At what strain along [001] under uniaxial stress does the density of SiGe2C (Cm) reach 4.708 g/cm³, within 0.005 g/cm³? To be settled by PET-MAD-S 1.6 calculations in UPET 0.3.1. Calculations are limited to the settings 0, +1.5, +3 and +4.5 %.

First run at 0 %: 4.807 g/cm³.
As the value is too high and stretching a crystal usually lowers its density, the search moves to +3 %. This gives 4.738 g/cm³.
From a linear estimate the target lies at about +4.3 %. The run at +4.5 %, as near as is available, gives 4.706 g/cm³.
This is close enough to 4.708 g/cm³, so the search ends here, after three runs.